The search looks for the share of S replaced by Se that brings the volume per atom of ZnS (wurtzite) to 22.894 Å³ within 0.200 Å³, using r2SCAN calculations in the unnamed code. Each run must use one of the following settings: 0, 16.7, 50, 83.3 and 100 %.

A first run at 50 % yields 21.112 Å³.

The result lies below the target, and a single run gives no direction. The run at 0 % gives 19.586 Å³.

Since the last step led away from the target, the search turns to 100 %, which gives 22.755 Å³.

The result lies within the tolerance of the target, and the search stops after three runs.